The aim is to find which of 10 crystals that contain silicon has a band gap of 5.316 eV, within 0.100 eV. The band gap is calculated for one candidate at a time with PW91 in SIESTA. Before the calculations, the structures were relaxed using PBEsol.

For all candidates the mean atomic mass is known in advance. The values are:

| candidate | structure | mean atomic mass (u) |
|---|---|---|
| HfTiTaSi6 | P2 | 64 |
| SiGeO4 | P2_1/c | 27 |
| VCoNiSi3 | R3m | 42 |
| TiSiSn2O8 | P3m1 | 37 |
| Ni3PdSi2Ge2 | Pm | 60 |
| CoPd2Si6 | I4/mmm | 49 |
| ZrIr6Si3Ge3 | P-6m2 | 119 |
| SiO2 | P4_2/mnm | 20 |
| Nb4NiSi | P4/mcc | 76 |
| Si3GeSn2 | Imm2 | 66 |

The choice was guided by earlier results for crystals that contain silicon, in which a higher mean atomic mass mostly comes with a smaller band gap.

1. Starting with HfTiTaSi6, the calculated band gap is 0.000 eV.
2. Because the result is too low, SiGeO4 is calculated next, as its mean atomic mass of 27 u is lower. It gives 2.718 eV.
3. The value is under the target. Next is SiO2, whose mean atomic mass is lower, at 20 u. The result is 5.306 eV.

With this result the search is complete: this crystal is the one required.